We sought the strain along [11-20] under uniaxial stress at which the density of HfTiSe4 (P-3m1) reaches 6.38 g/cm³ within 0.01 g/cm³, using rev-vdW-DF2 calculations in VASP 6.6.1. Calculations are available only at the following settings: 0, +1, +2 and +3 %.

The search started at 0 % with a result of 6.49 g/cm³. It is known that stretching a crystal usually lowers its density. As the value so far was too high, the search moved to +2 %, where the result was 6.42 g/cm³. A linear estimate from the last two results places the target near +3.1 %. At the closest available setting, +3 %, we obtain 6.38 g/cm³. At +3 %, the result of 6.38 g/cm³ lies within the tolerance, and the search ends after three runs.